Aim: find the share of Li replaced by K at which LiF (rock salt) has a mean nearest-neighbour distance of 2.58 Å (tolerance 0.03 Å). Method: r2SCAN, run in VASP. The available settings are 0, 25, 50, 75 and 100 %. No runs are possible between or beyond them.

Starting at 100 % gives 2.66 Å.
An end setting was used first and its value is too high. Only one side is left to search, and 75 % comes next, with 2.58 Å.
This is close enough to 2.58 Å, so the search ends here, after two runs.